I looked for a crystal among 11 point defects in crystals that contain selenium whose change in volume per atom is 1.14 %, allowing 0.20 % either way, using r2SCAN+D3(BJ) in VASP 6.6.1 on one candidate at a time.

The distance to the site's neighbours of each candidate is known from earlier calculations:

```
candidate	crystal structure	defect	mean distance to neighbours (Å)
WMo3Se4S4	R3m	P-doped, cell of 24 atoms	2.4051
WMo3Se5S3	P3m1	Sb-doped, cell of 36 atoms	2.7272
ScAlSe3	P3m1	Sn-doped, cell of 35 atoms	2.7012
MoTeSe	Pmn2_1	12.5% As	2.5358
PtSeS	P3m1	16.7% Sb	2.6183
WSeS	P-3m1	As-doped, cell of 24 atoms	2.5377
TaWSe2S2	P-6m2	Sb-doped, cell of 24 atoms	2.7773
Ga4TeSe2S	P3m1	Pb-doped, cell of 32 atoms	2.7134
TiSe5	Cmcm	10% Bi	2.9097
GaInSeS	R3m	I-doped, cell of 32 atoms	2.9697
W2TeSe2S	P3m1	P-doped, cell of 24 atoms	2.4061
```

Among point defects in crystals that contain selenium, a larger distance to the site's neighbours has mostly gone with a larger change in volume per atom in earlier results, so I let that guide which candidate to try.

The first run, on PtSeS with 16.7% Sb, gives -0.59 %. To bring the value up I go to a larger distance to the site's neighbours: Sb-doped TaWSe2S2 at 2.7773 Å gives 1.20 %. This crystal meets the target within the tolerance, and I stopped after two runs.